### Tuning the volume per atom of AlAs (zinc blende) through the share of As replaced by P

To find the share of As replaced by P that gives AlAs (zinc blende) a volume per atom of 22.66 Å³ (within 0.09 Å³), I ran VASP with PBEsol at several settings. The calculations can only be done at 0, 16.7, 66.7, 83.3 and 100 %, so those are the values to pick from.

First I tried 66.7 %. The result was 21.24 Å³.

That is too low. One run doesn't tell which way to go, so I ran a second one at 83.3 %. It gave 20.85 Å³.

From the last two runs, a linear estimate gives roughly 6 %. So I ran 0 %, the nearest setting. That gave 22.92 Å³.

A straight line through the two latest results hits the target near 10 %. The nearest setting is 16.7 %, and there the result was 22.49 Å³.

I could not reach 22.66 Å³. The neighbouring settings 0 % and 16.7 % bracket it, but both results are outside the tolerance. 16.7 % is closest, with 22.49 Å³. A straight line between them crosses the target near 10 %.